# Search among crystals that contain tin for a given mean nearest-neighbour distance

Among 14 crystals that contain tin, which one reaches a mean nearest-neighbour distance of 1.9755 Å within 0.0400 Å? HSE06 calculations in the unnamed plane-wave code test one candidate at a time.

The mean atomic mass of each candidate is already known:

| candidate | structure | mean atomic mass (u) |
|---|---|---|
| Sn5PbSe6 | C2/m | 106 |
| InCo4Sn2Sb | I4/mmm | 89 |
| SiGeSn2O8 | I-4m2 | 39 |
| SnSb | Pmna | 120 |
| GeSnP2 | I-42d | 63 |
| CsSnCl3 | Pnma | 72 |
| InCuSn | R-3m | 99 |
| GeSn2TeSe3 | Cm | 96 |
| GaNi4Sn2Sb | I4/mmm | 83 |
| VSnO2 | R-3m | 50 |
| Cs4Sn4Br5Cl7 | Pm | 83 |
| HfVSn2O8 | Immm | 50 |
| Sc2Sn2O7 | C2/m | 40 |
| Ag2HgSnSe4 | I-42m | 106 |

For crystals that contain tin, earlier results link a higher mean atomic mass to a larger mean nearest-neighbour distance in most cases. The choice of the next candidate follows this trend.

1. The first candidate is GeSnP2, with a mean nearest-neighbour distance of 2.4559 Å.
2. The result is too high. A crystal with a lower mean atomic mass follows, SiGeSn2O8 at 39 u, and gives 1.7486 Å.
3. This is too low, so the next candidate has a higher mean atomic mass: VSnO2, at 50 u. It gives 2.1062 Å.
4. This is too high, so the next candidate has a lower mean atomic mass: Sc2Sn2O7, at 40 u. It gives 1.9624 Å.

The result lies within the tolerance, so this crystal is the one sought. The search took four runs.